This section determines the strain along the line at right angles to a shortest lattice vector under uniaxial stress at which the minimum direct gap of GaTe (single layer) equals 1.73 eV to within 0.02 eV, using PBEsol calculations in VASP 6.6.1. The set of settings at which runs are possible is limited to 0, +1, +2 and +3 %.

The search begins at +2 %, where the value is 1.78 eV. This is too high, and a single run does not show in which direction to move. A second run is therefore made at +3 %, giving 1.69 eV. The search ends without a suitable setting. Although 1.73 eV lies between the results for the adjacent settings +2 % and +3 %, both fall outside the tolerance. The nearer result is that for +3 %, 1.69 eV, and a straight line between the two reaches the target at about +2.6 %.